The aim here is to find the share of Nb replaced by W at which the density of TaNbC2 (P-6m2) reaches 13.587 g/cm³, within 0.200 g/cm³. Calculations with PBEsol in Quantum ESPRESSO 7.5 provide the answer. Runs are available at 0, 33.3, 66.7 and 100 % and at no other settings.

To begin with, a run at 0 % gives 10.923 g/cm³. The search began at the edge of the range, where the result turned out too low. That narrowed the options to settings on one side only, and the following run, with 66.7 %, gives 13.604 g/cm³. The result sits close enough to the target to count as a hit, and the search finishes after two runs. Judging by interpolation between the runs, exactly 13.587 g/cm³ lies at around 66.3 %.